Which of 9 crystals that contain nitrogen has a density of states near the Fermi level of 0.15 states/eV per atom, within 0.01 states/eV per atom? The density of states near the Fermi level is calculated with PBE+D3(BJ) in the unnamed plane-wave code, one candidate at a time.

For every candidate, the mean atomic mass is known in advance. The values are as follows.

| candidate | structure | mean atomic mass (u) |
|---|---|---|
| AlB3SbN3 | Pmm2 | 28 |
| CaS3N | R-3 | 30 |
| Ga2PN | P3m1 | 46 |
| CaSe3N | R-3 | 58 |
| ZrHfNbN3 | P3m1 | 67 |
| MoN | I4/mmm | 55 |
| MoN | P6_3/mmc | 55 |
| CaTe3N | R-3 | 87 |
| TaMoN2Cl2 | P-6m2 | 63 |

Since earlier results for crystals that contain nitrogen show a higher mean atomic mass mostly going with a higher density of states near the Fermi level, the mean atomic mass is used to guide the choice. The search starts with CaSe3N, which gives a density of states near the Fermi level of 0.17 states/eV per atom. With the value too high, a candidate with a lower mean atomic mass follows. MoN (I4/mmm), whose mean atomic mass is 55 u, gives 0.46 states/eV per atom. For MoN (I4/mmm), the value moved away from the target. The mean atomic mass is evidently not the only factor, and the search continues. With the value too high, a candidate with a lower mean atomic mass follows. AlB3SbN3, whose mean atomic mass is 28 u, gives 0.11 states/eV per atom. A straight line through the last two results puts the target at a mean atomic mass of about 31 u. Of the candidates left, CaS3N comes nearest (30 u), and it gives 0.15 states/eV per atom. This result, 0.15 states/eV per atom for CaS3N, lies within the tolerance, and the search ends after four runs.